Matching a set mean nearest-neighbour distance across crystals of space group P3m1 that contain oxygen

Among 12 crystals of space group P3m1 that contain oxygen, one with a mean nearest-neighbour distance of 2.146 Å is sought. The tolerance is 0.020 Å. Calculations run one by one with MACE and MACE-MPA-0.

For each candidate, the mean atomic mass is known in advance:

```
candidate,mean atomic mass (u)
Tl2CO,109.19
YSc3Al2O9,28.12
CdGeCO,53.26
ZrHfSnPb3O9,76.93
CdSiCO,42.13
LaAgTeO,97.59
LiCuO2,25.62
In2CO,64.41
Si3CO8,18.69
SrTiO3,36.70
Mg3MnZn2O6,29.55
Ga2CO,41.86
```

Earlier results for crystals of space group P3m1 that contain oxygen show a trend. Those with a higher mean atomic mass mostly have a larger mean nearest-neighbour distance. This guides the choice of candidate.

The calculation for YSc3Al2O9 comes first. Its mean nearest-neighbour distance is 2.078 Å.

The value is too low. The search moves to a higher mean atomic mass. For SrTiO3, with 36.70 u, the result is 2.108 Å.

The linear estimate from the last two results is a mean atomic mass of roughly 47.57 u. CdSiCO, with 42.13 u, is the closest of those left, and its result is 1.909 Å.

The calculation for CdSiCO did not bring the target closer. Clearly the mean atomic mass does not decide alone. The search continues. A result that is too low calls for a higher mean atomic mass. The candidate ZrHfSnPb3O9 has 76.93 u. It yields 2.139 Å.

This crystal meets the target of 2.146 Å. The search ends here.